Biaxial strain in the (0001) plane needed for a given strain normal to the plane in BaAu4Bi2 (R-3m)

For BaAu4Bi2 (R-3m), the biaxial strain in the (0001) plane is sought at which the strain normal to the plane comes to -2.264 % (within 0.300 %). The runs use PBE in VASP. Runs are possible only at the following settings: -2, -1, +1 and +2 %.

First run: -1 %, giving 1.341 %. The result so far is too high. As a crystal that is stretched in a plane usually gets thinner across it, the search moves to +1 %, which yields -1.101 %.

By a straight line through the last two points, the target lies at about +2.0 %. +2 % is nearest and gives -2.072 %. The target -2.264 % is met within the tolerance, and the search ends.